Which biaxial strain in the (100) plane gives BiSbSe3 (Cc) a mean nearest-neighbour distance of 2.7104 Å? We accept any result within 0.0007 Å. To find out, we run PBE calculations in VASP 6.6.1. Only the following settings can be chosen for a run: -2, -1, 0, +1 and +2 %.

Our starting point is 0 %. There the calculation gives 2.7176 Å.

The result is above the target. We do not yet know the direction to move. We try +1 % and get 2.7141 Å.

The last two runs define a straight line. That line hits the target near +2.1 %. We run at +2 %, the nearest setting, and obtain 2.7107 Å.

This value lies within the tolerance. The search ends after three runs.

Here are all the runs from this text, one per row, in the order they were made.

| strain (%) | mean nearest-neighbour distance (Å) |
|---|---|
| 0 | 2.7176 |
| 1 | 2.7141 |
| 2 | 2.7107 |